Out of 11 films that contain boron, the search looks for one with an electron affinity of 2.249 eV ± 0.100 eV. Each candidate is calculated in turn with HSE06 in VASP. Structural relaxation was carried out separately, with PBEsol, before the properties were computed. Earlier calculations give the following values of band gap for the candidates.

| candidate | crystal structure | film | band gap (eV) |
|---|---|---|---|
| B3BiSbAs(11-20) | P3m1 | 7.3 Å | 0.88 |
| BP(10-10) | wurtzite | 11.0 Å | 1.26 |
| BAs(110) | – | 12 Å, As at the surface | 0.88 |
| AlInBAs3(100) | Imm2 | 3.8 Å | 1.28 |
| Al5B2N7(110) | – | 11 Å, B at the surface | 2.48 |
| NaBS2(010) | P2_1/c | 8.2 Å | 3.26 |
| B6As(0001) | R-3m | 7.9 Å | 2.21 |
| NaBH4(001) | P4_2/nmc | 8.7 Å | 6.91 |
| BN(11-20) | wurtzite | 8.9 Å | 5.27 |
| B2SbAs(11-20) | R3m | 8.9 Å | 0.97 |
| Al2BAs3(010) | – | 11 Å, As at the surface | 1.21 |

The choice of candidate is guided by earlier results for films that contain boron: where the band gap is larger, the electron affinity is mostly smaller.

The search starts with Al2BAs3(010), which gives 3.840 eV.

The value is above the target. Next comes a crystal with a larger band gap: NaBS2(010), at 3.26 eV. Its result is 2.570 eV.

To bring the result down, a crystal with a larger band gap is chosen, namely BN(11-20) at 5.27 eV, and it yields 2.254 eV.

The search therefore ends with this crystal, having required three runs in total.